### The density of crystals that contain phosphorus: a targeted search

Aim of this experiment: find, among 15 crystals that contain phosphorus, one with a density of 5.47 g/cm³ (tolerance 0.10 g/cm³). Method: PET-OMat-S in UPET 0.3.1, one candidate after the other. The following table gives the known mean atomic mass of the candidates.

| candidate | mean atomic mass (u) |
|---|---|
| Sc2BeP2Se (P-6m2) | 40.0 |
| GaIn4As3P2 (Imm2) | 81.6 |
| Ni2AsP (P-6m2) | 55.8 |
| Cs2HfPCl (P-6m2) | 102.1 |
| ZnRhP2 (R3m) | 57.6 |
| VCrP8 (C2) | 35.1 |
| Nb3AsP2 (Fdd2) | 69.3 |
| AlGa2Sb2P (Imm2) | 73.5 |
| InP (wurtzite) | 72.9 |
| CaFePF (P4/nmm) | 36.5 |
| Sc4AsP3 (Pm-3m) | 43.5 |
| AlSbAsP (Pmn2_1) | 63.7 |
| Ga2InP3 (Imm2) | 57.9 |
| Al2In2Bi2AsP (Cmm2) | 100.9 |
| In4BiSb2P (Pmm2) | 117.8 |

The choice is guided by earlier results for crystals that contain phosphorus. In those, crystals with a higher mean atomic mass mostly show a higher density.

1. We start with InP and obtain a density of 4.58 g/cm³.
2. Too low. The next candidate should have a higher mean atomic mass, so we take Al2In2Bi2AsP, whose mean atomic mass is 100.9 u. Result: 5.52 g/cm³.

This value matches the target of 5.47 g/cm³, so the crystal is the one sought, and we stop here.